### How the strain along [0001] under uniaxial stress controls the density of CuAuSn2 (P3m1)

The task is to find the strain along [0001] under uniaxial stress at which CuAuSn2 (P3m1) has a density of 9.967 g/cm³, to within 0.009 g/cm³, using calculations with r2SCAN in VASP. The set of possible settings is fixed: runs can be made at -2, -1, 0, +1 and +2 %, but not at any other value.

The first calculation, at +2 %, yields 9.873 g/cm³. Since the value is too low and stretching a crystal usually lowers its density, there is no need to test settings on the other side. The next run, at 0 %, produces 9.964 g/cm³. At 0 % the result of 9.964 g/cm³ lies within the tolerance, and after two runs the search is complete.